At what strain along [001] under uniaxial stress does Ga6Sb3As2P (Pm) have a volume per atom of 25.004 Å³, within 0.020 Å³? PET-MAD-S 1.6 runs in UPET are used to find out. Runs are possible only at -1.5, -0.75, 0, +0.75 and +1.5 %.

At +0.75 %, the first result is 25.331 Å³. So far the result is too high, and stretching a crystal usually gives it more volume. That points to 0 %, which gives 25.226 Å³. Drawing a straight line through the last two results puts the target at about -1.59 %. The run at -1.5 %, the nearest setting, gives 25.017 Å³. That is within the tolerance of the target, so the search ends.